### Matching a target volume per atom within a set of crystals that contain lithium

The task is to find, among 12 crystals that contain lithium, a crystal with a volume per atom of 10.26 Å³, within 0.70 Å³. Each candidate is calculated in turn with PBEsol in Quantum ESPRESSO.

Here are the candidates together with their known mean atomic mass.

| candidate | structure | mean atomic mass (u) |
|---|---|---|
| Li3PO4 | I4/mmm | 14.5 |
| CaLi2 | cubic Laves | 18.0 |
| Li2TiN2 | P-3m1 | 18.0 |
| Li2SnN2 | P-3m1 | 32.1 |
| Li4Al4SiGe3 | P-43m | 31.8 |
| LiBr | wurtzite | 43.4 |
| LiLa3 | Cu3Au type | 105.9 |
| LiTa2AgO6 | R3 | 57.3 |
| Li2TiWO6 | P4/mmm | 34.2 |
| Li2ZrMoO6 | R3 | 29.7 |
| Li5BrCl4 | R-3m | 25.6 |
| Li2TaSe2 | P-4m2 | 70.6 |

For crystals that contain lithium, earlier results suggest a simple guide: a higher mean atomic mass usually comes with a larger volume per atom. The first candidate is LiLa3, with a volume per atom of 31.37 Å³. With the result above the target, the next choice is Li2TiWO6, which has a lower mean atomic mass of 34.2 u. Its result is 11.29 Å³. Drawing a straight line through the two latest results suggests a mean atomic mass of about 30.5 u. The closest remaining candidate is Li2ZrMoO6 (29.7 u), which gives 10.62 Å³. This crystal is the one we were looking for, and the search stops here.